Here the task is to find, among 13 germanium-doped crystals that contain sulfur, a crystal with a gap between filled and empty levels of 1.045 eV, within 0.060 eV. The gap between filled and empty levels is calculated in the unnamed code with PBEsol, candidate by candidate.

Earlier calculations give the distance to the site's neighbours of each candidate, as listed below.

| candidate | crystal structure | defect | mean distance to neighbours (Å) |
|---|---|---|---|
| CdS | wurtzite | Ge-doped, cell of 48 atoms | 2.6254 |
| Ga2Ag2TeS3 | C2 | Ge-doped, cell of 32 atoms | 2.4790 |
| InS | – | Ge-doped, sheet, cell of 36 atoms | 2.4910 |
| Sn2SeS3 | – | Ge-doped, sheet, cell of 36 atoms | 2.4667 |
| MgCu2SiS4 | Pmn2_1 | Ge-doped, cell of 32 atoms | 2.2428 |
| InBiS3 | – | Ge-doped, sheet, cell of 35 atoms | 2.6337 |
| ZnAg2SiS4 | Pc | Ge-doped, cell of 32 atoms | 2.2358 |
| BeAg2SiS4 | I-4 | Ge-doped, cell of 40 atoms | 2.2389 |
| Ga4CdBi4S | Cm | Ge-doped, cell of 30 atoms | 2.7738 |
| Ag5PS4Cl2 | Amm2 | Ge-doped, cell of 48 atoms | 2.2323 |
| SrCu2SiS4 | I-42m | Ge-doped, cell of 32 atoms | 2.2178 |
| ZnCu2SiS4 | Pmn2_1 | Ge-doped, cell of 32 atoms | 2.2489 |
| SnS2 | Fd-3m | Ge-doped, cell of 24 atoms | 2.8665 |

The choice of candidates rests on earlier results for germanium-doped crystals that contain sulfur: in these, a larger distance to the site's neighbours usually comes with a smaller gap between filled and empty levels.

The calculation for the first candidate, Ge-doped ZnAg2SiS4, yields 1.466 eV.

The value exceeds the target, so the search moves to a larger distance to the site's neighbours, taking Ge-doped Sn2SeS3 (2.4667 Å). Its result is 0.804 eV.

Since the value is too low, Ge-doped ZnCu2SiS4 is chosen next for its smaller distance to the site's neighbours of 2.2489 Å. It yields 1.046 eV.

This crystal meets the target, and the search ends after three runs.